The aim here is to find the strain along [001] under uniaxial stress at which ZrHfNb2O8 (Pm) has a uniaxial stress of 0.764 GPa, within 0.100 GPa. The calculations use MACE-MPA-0 in MACE 0.3.16. The available runs cover -1.5, -0.75, +0.75 and +1.5 %, and nothing in between or beyond.

A first calculation at +1.5 % comes out at 1.459 GPa.

So far the result is too high. We know that more stretching needs more tensile stress, so the search moves to -0.75 %. That run gives -0.683 GPa.

A straight line through the last two runs reaches the target at about +0.77 %. The nearest available setting is +0.75 %, which gives 0.753 GPa.

This lands within the tolerance around the target of 0.764 GPa, so no further runs are needed.

Below is every run from this entry, sorted by when it was made.

| strain (%) | uniaxial stress (GPa) |
|---|---|
| 1.5 | 1.459 |
| -0.75 | -0.683 |
| 0.75 | 0.753 |